Which of 11 crystals of space group Cmmm reaches a transverse speed of sound of 4.26 km/s, within 0.05 km/s? To answer this, I computed the transverse speed of sound of one candidate at a time with PET-MAD-S 1.6 in UPET 0.3.1. Table 1 lists the volume per atom of each candidate, taken from earlier calculations.

| candidate | volume per atom (Å³) |
|---|---|
| GaIn3Te4 | 29.144 |
| Sc5InN6 | 11.515 |
| InWO4 | 11.912 |
| Hf3TiN4 | 11.155 |
| Al7Ag | 15.985 |
| TiSeO4 | 10.931 |
| TiAl5Ru6 | 13.455 |
| ZrTi2NbN4 | 10.591 |
| TiSi | 14.518 |
| Mo2P3F3 | 20.327 |
| ZrHf2NbN4 | 11.559 |

Among crystals of space group Cmmm, a larger volume per atom has in earlier calculations mostly gone together with a lower transverse speed of sound, and I relied on this to choose the next candidate.

The first candidate was Hf3TiN4, for which I obtained a transverse speed of sound of 3.39 km/s. This is too low, so I turned to a crystal with a smaller volume per atom: ZrTi2NbN4, whose volume per atom is 10.591 Å³. It gave 4.42 km/s. This is too high, so I turned to a crystal with a larger volume per atom: TiSeO4, whose volume per atom is 10.931 Å³. It gave 3.82 km/s. The search did not yield a crystal with the target value of 4.26 km/s. From the trend in my results and the rule I followed, the volume per atom of such a crystal should lie between 10.591 Å³ and 10.931 Å³, but no candidate that I have not yet computed falls there. The closest was ZrTi2NbN4, with 4.42 km/s.